The pressure is sought at which the linear thermal expansion coefficient at 300 K of BeTe (zinc blende) comes to 4.6 ×10⁻⁶/K, to within 0.1 ×10⁻⁶/K. Runs use PBEsol with Quantum ESPRESSO. The answer is limited to the computed settings, which are 0, 2, 4 and 6 GPa.

A first calculation at 2 GPa yields 6.1 ×10⁻⁶/K.

The value is above the target. With one point the direction is unknown, so the next run is at 0 GPa, giving 7.2 ×10⁻⁶/K.

A linear estimate through the last two points gives about 4.7 GPa, so the next run is at 4 GPa. It yields 5.3 ×10⁻⁶/K.

Drawing a straight line through the last two runs puts the target near 5.5 GPa. The closest available setting is 6 GPa, which gives 4.6 ×10⁻⁶/K.

This satisfies the tolerance. No more settings are tried.